Goal: a Fermi velocity of 6.6 ×10⁵ m/s, within 0.2 ×10⁵ m/s. Candidates: 13 crystals of space group P-6m2. Method: PW91 in FLEUR MaX-R8.1, one candidate per run. The atomic positions and cells were first relaxed with PBEsol. The mean atomic mass is already known for each candidate. The table lists it.

```
candidate  mean atomic mass (u)
ZrCrN2                       43
CuPd2Bi                     121
TaVCN                        64
MgCuO2                       30
InAu2Bi                     179
ZrWN2                        76
HfNbN2                       75
ZrMoN2                       54
HfVN2                        64
Ti2CN                        30
CuPd2Sn                      99
CuPd2Sb                     100
V2CN                         32
```

Earlier results for crystals of space group P-6m2 show that a higher mean atomic mass mostly goes with a higher Fermi velocity. This guides the choice.

We start with Ti2CN. The result is 4.5 ×10⁵ m/s. Since the result is too low, we choose a crystal with a higher mean atomic mass. This is TaVCN, at 64 u. Its result is 4.7 ×10⁵ m/s. The result is below the target. Next: a crystal with a higher mean atomic mass, namely CuPd2Sn (99 u). Result: 6.3 ×10⁵ m/s. A straight line through the last two results reaches the target at a mean atomic mass near 106 u. The closest candidate still left is CuPd2Sb (100 u), which gives 6.6 ×10⁵ m/s. The result is within the tolerance of the target. We have found the crystal.